# Finding the biaxial strain in the (010) plane at which K2HBrO (P2_1/m) reaches a target maximum zone-centre phonon frequency without LO shift

Calculations with PBEsol in VASP were used to determine the biaxial strain in the (010) plane at which K2HBrO (P2_1/m) attains a maximum zone-centre phonon frequency without LO shift of 3641.5 cm⁻¹, within 0.4 cm⁻¹. Only the settings -1.6, -0.8, 0, +0.8 and +1.6 % are accessible in the present set of runs.

A first calculation at 0 % results in 3643.3 cm⁻¹. This is too high. Since one run does not show which direction to take, a second run was made at +1.6 %, giving 3639.4 cm⁻¹. Linear estimation from the last two results places the target near +0.74 %, so we ran +0.8 %, which yields 3641.3 cm⁻¹. Since this result is within the tolerance, no further runs were needed. In total, the search took three runs.

All calculations from this search appear in the following table, in the order in which they were run.

```
strain (%)  max. phonon at Γ, no LO shift (cm⁻¹)
0                                         3643.3
1.6                                       3639.4
0.8                                       3641.3
```